# A search among crystals of space group C2 for a given effective electron mass

To identify which of 13 crystals of space group C2 has an effective electron mass of 0.6 mₑ, within 0.1 mₑ, candidates are calculated singly with PBE in GPAW 26.7.0. Values of minimum direct gap for all candidates are available from previous calculations:

```
candidate    minimum direct gap (eV)
Sc2TaNbO8                       3.60
LuScSi2O7                       4.73
Li2Al2TeSe3                     2.64
B3BiO6                          4.27
Ge4Se5S3                        1.91
Al3Ga2InSb6                     0.38
HfSi2SnO8                       3.40
Al2Au2TeSe3                     0.91
SiSn2PbO8                       1.09
Si9Ge5                          0.94
SiGe2PbO8                       1.71
SiGe3O8                         3.62
Mg2SiSnAs4                      0.84
```

Earlier results for crystals of space group C2 show that a larger minimum direct gap mostly comes with a larger effective electron mass. This trend guides the choice of candidates.

For Sc2TaNbO8, the first candidate, the effective electron mass comes out as 2.4 mₑ. Too high. Moving to a smaller minimum direct gap, the next candidate is Mg2SiSnAs4 (0.84 eV), with a result of 0.1 mₑ. Drawing a straight line through the two latest results gives a minimum direct gap of roughly 1.44 eV. Among the candidates left, SiGe2PbO8 (1.71 eV) is closest and gives 0.7 mₑ. The search ends here, since this crystal meets the target within the tolerance.